**The density of WMoSe4 (P-6m2) as a function of biaxial strain in the (0001) plane**

The question here is which biaxial strain in the (0001) plane gives WMoSe4 (P-6m2) a density of 8.226 g/cm³, within 0.009 g/cm³, and we settled it with PET-OMat-S+D3(BJ) calculations in UPET. Calculations are available only at 0, +0.5, +1 and +1.5 %, so the answer is limited to these settings.

At 0 %, the starting point, the result is 8.290 g/cm³.

It is known that stretching a crystal usually lowers its density. As the value so far is too high, the search turned to +0.5 %, where the result was 8.230 g/cm³.

The result falls within the tolerance, so no further runs are needed. In total the search took two runs.